The aim here is to find the strain along [001] under uniaxial stress at which PbS (rock salt) has a band gap of 0.21 eV, to within 0.01 eV, using PBEsol in ABINIT 10.8.3. We can run calculations at -1.2, 0, +1.2 and +2.4 %, and at no other settings.

At -1.2 %, the starting point, the result is 0.16 eV. Next came 0 %, which gave 0.21 eV. It was chosen because the first run, made at the outermost setting, had produced a value that was too low, leaving only the settings on one side. Since this lies within the tolerance, no further runs are needed.